We want the share of Ga replaced by Al at which InGaZnO4 (R3m) has a band gap of 1.49 eV, with a tolerance of 0.03 eV. Each run is a PW91 calculation in GPAW. Before these calculations, the structures had been relaxed with PBEsol, which is a different method. The available settings are 0, 33.3, 66.7 and 100 %. Values between them cannot be run.

The first setting tried is 100 %, which gives 1.90 eV.

The result of the first run, made at the edge of the range of settings, was above the target. This leaves settings on one side only. Of these, 66.7 % is run next, with the result 1.69 eV.

A straight line through the last two runs reaches the target at about 35 %. The nearest available setting is 33.3 %, and it gives 1.48 eV.

This result is within the tolerance, and the search ends after three runs.